### CaAgGe (P-62m): locating the biaxial strain in the (0001) plane that yields a chosen mean nearest-neighbour distance

For CaAgGe (P-62m), the biaxial strain in the (0001) plane is sought at which the mean nearest-neighbour distance equals 2.880 Å to within 0.001 Å. The mean nearest-neighbour distance is calculated with PBE using VASP. No settings other than 0, +0.5, +1 and +1.5 % could be computed in this series.

The series began at 0 %, with a result of 2.870 Å. Since the value so far is too low and stretching a crystal usually moves its atoms apart, the search continued with +0.5 %. This run gave 2.880 Å. The result agrees with the target of 2.880 Å within the tolerance, so no further runs are needed. The search took two runs.